Screening crystals of space group P3m1 for a given effective electron mass

Here we search 9 crystals of space group P3m1 for an effective electron mass of 0.248 mₑ within 0.020 mₑ. We run WC calculations in Quantum ESPRESSO, one candidate after the other. The structures used here had already been relaxed with another method, PBE. The table below lists the band gap of each candidate, taken from earlier calculations.

```
candidate  band gap (eV)
B2PN                 0.3
Y2Al3BN6             1.1
AlInBN3              0.8
CdPbTe2              0.4
LaScO3               3.4
AlGa2AsP2            1.1
AlIn2AsP2            0.4
Sc2Al3BN6            2.2
AlGaBN3              3.1
```

Earlier results for crystals of space group P3m1 show that those with a larger band gap mostly have a larger effective electron mass. We use this to guide the choice.

Our first calculation is for Sc2Al3BN6, with a result of 0.685 mₑ.

Too high. We therefore choose CdPbTe2, with a smaller band gap of 0.4 eV, and obtain 0.170 mₑ.

Fitting a straight line through the last two points, we aim for a band gap of about 0.7 eV. That leads us to AlInBN3 (0.8 eV), which gives 0.240 mₑ.

So this crystal fits the target within the tolerance, and we stop here.